## Finding the pressure that gives MoPI (P-6m2) the wanted density of states near the Fermi level

At what pressure does the density of states near the Fermi level of MoPI (P-6m2) come to 0.55 states/eV per atom, to within 0.01 states/eV per atom? I looked for it with PBE+D3(BJ), run in VASP 6.6.1. I can only run it at 0, 1.5, 3 and 6 GPa.

The first run, at 0 GPa, gives 0.69 states/eV per atom. My first run sat at the very end of the available settings. Its value came out too high. So the search can only move in one direction. I ran 3 GPa next. The result is 0.61 states/eV per atom. A straight line through the last two runs reaches the target at about 5.2 GPa. The nearest available setting is 6 GPa, which gives 0.55 states/eV per atom. This one is within the tolerance. The search is finished.

For reference, this is the full list of runs in order.

<table>
<tr><th>pressure (GPa)</th><th>DOS within 0.2 eV of the Fermi level (states/eV per atom)</th></tr>
<tr><td>0</td><td>0.69</td></tr>
<tr><td>3</td><td>0.61</td></tr>
<tr><td>6</td><td>0.55</td></tr>
</table>